This section searches 11 crystals of two elements for a Young's modulus of 282.3 GPa, with a tolerance of 9.0 GPa. The Young's modulus is calculated for each candidate in turn, with PET-MAD-S 1.6 in UPET.

The following values of volume per atom come from earlier calculations on the candidates.

| candidate | volume per atom (Å³) |
|---|---|
| BaO (rock salt) | 21.26 |
| Nb3Se4 (P6_3/m) | 22.11 |
| LiHg (CsCl type) | 17.92 |
| Pb5C3 (Pmm2) | 23.29 |
| NaIn2 (P6_3/mmc) | 26.17 |
| SiGe7 (P-43m) | 22.54 |
| Zr7Nb2 (P-6m2) | 22.04 |
| NbP (NiAs type) | 15.94 |
| Ge9C (Cm) | 20.28 |
| AgAu3 (Cu3Au type) | 17.69 |
| W4C3 (Cmmm) | 11.12 |

Among crystals of two elements, a larger volume per atom has mostly gone with a lower Young's modulus in earlier results, and the search uses this as a guide.

1. For the first candidate, NaIn2, the result is 48.9 GPa.
2. Too low, so LiHg is tried next, with a smaller volume per atom of 17.92 Å³. Its result is 34.2 GPa.
3. The result for LiHg moved away from the target, against the rule of thumb, so the volume per atom is not all that counts. The search continues. To bring the value up, a crystal with a smaller volume per atom is chosen: NbP, at 15.94 Å³. It gives 276.6 GPa.

This is the crystal the search was looking for, found after three runs.